The aim is to find which of 14 crystals of two elements has an elastic constant C33 of 108.3 GPa, within 8.0 GPa. The elastic constant C33 is calculated for one candidate at a time, with SevenNet-0 in SevenNet.

The table below lists the volume per atom for each candidate. The values come from earlier calculations.

```
candidate        volume per atom (Å³)
MoN (WC type)                    10.3
Na2S (P6_3/mmc)                  20.7
CuO (wurtzite)                   11.6
Co2Au (I4/mmm)                   13.5
BeTe (wurtzite)                  22.8
Co5Cu3 (R-3m)                    11.4
Ni3B (R-3c)                      10.0
Mg2Au3 (P-3m1)                   20.5
InSb (wurtzite)                  36.6
NbNi (WC type)                   14.7
PdPt (P4/mmm)                    15.6
PdSi2 (I4/mcm)                   14.9
Zr3Au4 (R-3)                     20.0
Zr3Hf (P-6m2)                    23.2
```

Within crystals of two elements, earlier results show a trend. Those whose volume per atom is larger mostly have an elastic constant C33 that is lower. This trend guides which candidate is taken next.

The first candidate, Zr3Hf, gives 91.4 GPa. Since the result is too low, BeTe is chosen next for its smaller volume per atom of 22.8 Å³. It yields 91.5 GPa. Being below the target, this calls for a candidate with a smaller volume per atom. Na2S, at 20.7 Å³, gives 32.3 GPa. Contrary to expectation, Na2S lies further from the target. This shows that the volume per atom alone does not decide the outcome. A result that is too low calls for a smaller volume per atom. The candidate PdPt has 15.6 Å³. It yields 204.9 GPa. A straight line through the last two points indicates a volume per atom of about 18.5 Å³, and Zr3Au4, whose volume per atom of 20.0 Å³ is the nearest among the rest, returns 169.8 GPa. Since the result is too high, Mg2Au3 is chosen next for its larger volume per atom of 20.5 Å³. It yields 111.0 GPa. With this result, the target of 108.3 GPa is met within the tolerance. The crystal sought has thus been found.